The in-plane stress of MgGa4CdO8 (F-43m) is to reach -3.13 GPa, within 0.30 GPa, by a suitable choice of biaxial strain in the (001) plane. Calculations with SevenNet-0 in SevenNet find it. The available settings are limited to -2, -1, +1 and +2 %.

Start at -1 %: the result is -1.49 GPa. The value is too high. We know that more stretching needs more tensile stress, so -2 % is the setting to try, and it yields -3.06 GPa. The result meets the target -3.13 GPa within the tolerance, so no further run is needed.